La4S5O (Cm): setting the volume per atom by biaxial strain in the (001) plane

For La4S5O (Cm), we search for the biaxial strain in the (001) plane that gives a volume per atom of 25.0 Å³, with a tolerance of 0.1 Å³. The calculations use PBE in Quantum ESPRESSO. Calculations are limited to this set: -3.6, -2.4, -1.2 and 0 %.

At 0 %, our first calculation gives 25.8 Å³. The result so far is too high. Since stretching a crystal usually gives it more volume, the next run uses −1.2 %, which gives 25.6 Å³. Still short of the target, though moving the right way. At −3.6 %, further along, the result is 25.0 Å³. This value is close enough to the target, and we stop after three runs.

The following table gives each run mentioned so far, in the order in which it was made.

\begin{tabular}{lr}
\hline
strain (\%) & volume per atom (Å³) \\
\hline
0 & 25.8 \\
-1.2 & 25.6 \\
-3.6 & 25.0 \\
\hline
\end{tabular}